Aim: to find which of 11 crystals that contain silver has a transverse speed of sound of 0.75 km/s, within 0.03 km/s. The transverse speed of sound is calculated with PET-OMat-S in UPET 0.3.1, one candidate at a time.

The candidates and their mean nearest-neighbour distance, as obtained in earlier calculations, are set out below.

| candidate | mean nearest-neighbour distance (Å) |
|---|---|
| Ag2AuIr (Pmm2) | 2.81 |
| Co2Ni2Ag (R-3m) | 2.47 |
| CdAg2SnSe4 (Ama2) | 2.61 |
| AgAu7 (Fm-3m) | 2.94 |
| Ni2Cu3AgSn2 (R3m) | 2.61 |
| Fe3CoAg4Pt4 (Pmm2) | 2.71 |
| CdCuAgSiTe4 (I-4) | 2.64 |
| Li4Ag2BiSb (P-4m2) | 2.90 |
| Cu3AgPt (Cm) | 2.57 |
| Ag12SnSb3 (Fmm2) | 2.98 |
| ZnCuAgSnSe4 (C2) | 2.50 |

For crystals that contain silver, previous results show that the transverse speed of sound is mostly lower where the mean nearest-neighbour distance is larger. The next candidate is chosen with this in mind. The calculation of Ag2AuIr, as first candidate, yields 1.39 km/s. Above target. Next: AgAu7, larger mean nearest-neighbour distance (2.94 Å). Result: 0.77 km/s. This crystal meets the target of 0.75 km/s, which concludes the search after two runs.